The biaxial strain in the (0001) plane at which LaPt3B (P6/mmm) reaches a target strain normal to the plane

This section describes how I searched for the biaxial strain in the (0001) plane at which the strain normal to the plane of LaPt3B (P6/mmm) equals −1.48 % within 0.20 %, with calculations at the MACE-MPA-0 level in MACE 0.3.16. Only -1.6, -0.8, +0.8 and +1.6 % can be used as settings.

A first run at −1.6 % results in 1.95 %.

The value so far is too high. Since a crystal that is stretched in a plane usually gets thinner across it, I moved to +0.8 %, which gave −0.97 %.

The last step went in the right direction but not far enough, so I continued to +1.6 %. It gives −1.98 %.

The search ends without a setting inside the tolerance. Settings +0.8 % and +1.6 % are neighbours and bracket the target of −1.48 %, yet both miss it. I report +1.6 % as the closest, giving −1.98 %, and a linear interpolation between +0.8 % and +1.6 % places the target at roughly +1.20 %.